The task is to find the share of O replaced by S at which CaO (rock salt) has a density of 3.4 g/cm³, within 0.1 g/cm³. The runs use PBEsol in Quantum ESPRESSO. Runs can be made only at 0, 25, 50, 75 and 100 %. Settings in between cannot be run.

The first run is at 75 %. It gives 2.8 g/cm³. A second run is needed to find the direction, since the value is too low. At 25 % it gives 3.1 g/cm³. Not far enough yet. Continuing in the same direction, the run at 0 % gives 3.4 g/cm³. The target was 3.4 g/cm³. This result is within the tolerance, so the search ends.